Among 9 crystals of space group I4/mmm, one with a maximum zone-centre phonon frequency without LO shift of 188 cm⁻¹ ± 20 cm⁻¹ is sought. Each candidate is calculated in turn, using PET-MAD-S 1.6 in UPET. The table below lists the volume per atom of every candidate, taken from earlier calculations.

| candidate | volume per atom (Å³) |
|---|---|
| Mg5Te4S | 24.8 |
| SrPd2As2 | 19.9 |
| ZrNb3N4 | 11.1 |
| Hf2TiC3 | 11.8 |
| Pt4Ru | 14.9 |
| Nb2V3C5 | 10.1 |
| Cu2PdH2 | 8.7 |
| Zr2Ta3C5 | 11.9 |
| LaNi2Si2 | 16.2 |

For crystals of space group I4/mmm, earlier results indicate that maximum zone-centre phonon frequencies without LO shift mostly fall as volumes per atom rise. Candidates are chosen accordingly. First candidate: Pt4Ru. Its maximum zone-centre phonon frequency without LO shift is 217 cm⁻¹. Too high. Next is LaNi2Si2, with the larger volume per atom of 16.2 Å³, giving 332 cm⁻¹. Against the rule of thumb, LaNi2Si2 lies further from the target. So volume per atom does not decide alone. The search goes on. A candidate with a larger volume per atom should bring the value down. The next one is SrPd2As2, whose volume per atom is 19.9 Å³, and it gives 192 cm⁻¹. With a target of 188 cm⁻¹, this crystal meets the criterion, and no further crystals are needed.